Calculations with PBEsol in Quantum ESPRESSO 7.5 are used to find the biaxial strain in the (001) plane at which the density of CdZnS2 (P-4m2) comes to 4.54 g/cm³, within 0.01 g/cm³. Calculations can be run only at the settings -2.4, -1.2, 0, +1.2 and +2.4 %, so the answer has to be taken from among these values.

The first run, at 0 %, gives 4.61 g/cm³.

It is known that stretching a crystal usually lowers its density. As the value obtained so far is too high, the search moves to +1.2 %, and the result there is 4.57 g/cm³.

The last two results, joined by a straight line, reach the target at about +2.1 %. A run at +2.4 %, the nearest setting, gives 4.54 g/cm³.

Since this falls within the tolerance, the search is complete after three runs.